### Biaxial strain in the (001) plane as a control on the density of W5MoN6 (Imm2)

At which biaxial strain in the (001) plane would the density of W5MoN6 (Imm2) come to 14.420 g/cm³, within 0.060 g/cm³? We answered this with PET-OMAD-S runs in UPET 0.3.1. Runs were possible only at 0, +1.5, +3 and +4.5 %.

The first run, at +1.5 %, gave 14.865 g/cm³.

Because stretching a crystal usually lowers its density, and the value so far was too high, we moved to +4.5 %. It gave 14.288 g/cm³.

With the target between the values at +1.5 % and +4.5 %, the next choice was +3 %. This gave 14.575 g/cm³.

Between the neighbouring settings +3 % and +4.5 % the result passed the target of 14.420 g/cm³, but both values were outside the tolerance. We therefore recorded +4.5 %, whose value of 14.288 g/cm³ was closest, and noted that a straight line between the two results reached the target at about +3.8 %.